At which pressure does the band gap of Mg2GeO4 (spinel) reach 3.26 eV, within 0.02 eV? I answer this with WC calculations in GPAW. The available settings are 0, 3, 6 and 9 GPa, and I have no runs between them.

My first run is at 0 GPa and yields 3.13 eV. The first run uses the setting at one end of the range and gives a value that is too low. Only settings on one side remain, so 6 GPa comes next. It gives 3.36 eV. The last two runs, joined by a straight line, point to about 3.4 GPa. I take 3 GPa as the nearest setting and obtain 3.25 eV. This is within the tolerance, so I stopped after three runs.